This search covers 11 crystals of space group Amm2 and looks for a bulk modulus of 27 GPa within 2 GPa, using PET-OMat-S as implemented in UPET for one candidate after another. From earlier calculations we already know the mean nearest-neighbour distance of every candidate. Here they are:

| candidate | mean nearest-neighbour distance (Å) |
|---|---|
| FeNi3Si2 | 2.35 |
| Zr3Ru2WSi3 | 2.59 |
| TiAl2CoNi2 | 2.44 |
| MnFeNi9Pt | 2.49 |
| Hf3WSi8 | 2.55 |
| TaNbN2 | 2.23 |
| Na4Au2SbAs | 2.84 |
| Ni2Pt4SiGe2 | 2.42 |
| Al3NiPtMo | 2.61 |
| Zr2VCo3Si3 | 2.45 |
| Co9Rh | 2.47 |

To pick candidates we lean on earlier results for crystals of space group Amm2: those with a larger mean nearest-neighbour distance mostly have a lower bulk modulus.

For TiAl2CoNi2, the first candidate, the bulk modulus is 157 GPa. Too high. The next candidate is Al3NiPtMo, with a larger mean nearest-neighbour distance of 2.61 Å, and it gives 167 GPa. This goes against our rule of thumb: Al3NiPtMo took us away from the target. So the mean nearest-neighbour distance is only a rough guide, and the search goes on. To bring the value down we choose a larger mean nearest-neighbour distance: Na4Au2SbAs has 2.84 Å and gives 26 GPa. The result lies within the tolerance, so this crystal is the one we wanted.